Setting the mean nearest-neighbour distance of CsCdCl3 (cubic perovskite) by biaxial strain in the (001) plane

Using VASP at the PBEsol level, we searched for the biaxial strain in the (001) plane giving CsCdCl3 (cubic perovskite) a mean nearest-neighbour distance of 2.837 Å, within 0.001 Å. Only 0, +1, +2 and +3 % can be used as settings for the runs.

The run at +1 % comes out at 2.825 Å.

Stretching a crystal usually moves its atoms apart, as is well established. With the value too low, the search moves to +2 % and obtains 2.831 Å.

From the last two runs, a linear estimate gives roughly +3.0 %. The run at +3 %, the closest available, yields 2.837 Å.

This is close enough to 2.837 Å, and the search ends after three runs.